This report tracks a search: we vary the biaxial strain in the (0001) plane for Co (hcp) until its Fermi velocity reaches 3.669 ×10⁵ m/s within 0.005 ×10⁵ m/s, calculating with r2SCAN in Quantum ESPRESSO. All structures have already been relaxed with PBE, and we use them as they are. At present the workflow accepts just the settings -4.5, -3, -1.5 and 0 %.

We start at 0 % and get 3.655 ×10⁵ m/s. At the outermost setting the first run gives a value that is too low. The remaining candidates all lie on one side, and the next run, with -3 %, gives 3.727 ×10⁵ m/s. The results at -3 % and 0 % bracket the target. We therefore try -1.5 %, between the two, and get 3.668 ×10⁵ m/s. This lies within the tolerance, and the search closes after three runs. By interpolation, the setting for exactly 3.669 ×10⁵ m/s is about -1.53 %.

The following table collects every run from the steps above in the order we carried them out.

| strain (%) | mean Fermi velocity (×10⁵ m/s) |
|---|---|
| 0 | 3.655 |
| -3 | 3.727 |
| -1.5 | 3.668 |